# Share of O replaced by S needed for a given effective electron mass in Ge2SnO6 (C2)

For Ge2SnO6 (C2), the aim is to locate the share of O replaced by S at which the effective electron mass equals 0.465 mₑ within 0.001 mₑ. The runs below were done with r2SCAN in VASP 6.6.1. For this question the available runs cover 33.3, 66.7, 83.3 and 100 % only.

A first calculation at 33.3 % returns 0.366 mₑ.

The opening run sat at the end of the available range and fell short of the target. Only one direction is left to try, so 83.3 % follows, with a result of 0.465 mₑ. With this the result falls inside the tolerance, so no further runs are needed.